At what biaxial strain in the plane normal to [001] does PtGe (Pnma) reach a shortest interatomic distance of 2.479 Å, within 0.001 Å? I worked it out with r2SCAN calculations in the unnamed code. Keep in mind that I can only compute at -1.42, 0, +1.79 and +3.1 %.

I started at −1.42 % and got 2.474 Å.

The current value is too low. I went to 0 % because stretching a crystal usually moves its atoms apart, and that run returned 2.480 Å.

Since this is within the tolerance, I ended the search here.